## Adjusting pressure to reach a chosen volume per atom in Zn3Cu3S5O (P3m1)

For Zn3Cu3S5O (P3m1), the volume per atom depends on the pressure. Runs with PBE+D3(BJ) in Quantum ESPRESSO 7.5 find the pressure that gives 16.6 Å³, within 0.1 Å³. Only the settings 0, 1, 2 and 3 GPa can be computed.

First run at 0 GPa. Result: 17.3 Å³.
The value is too high. We know that pressure lowers the volume per atom. So we move to 2 GPa. The result is 16.6 Å³.
The result is close enough to the target. No further run is needed.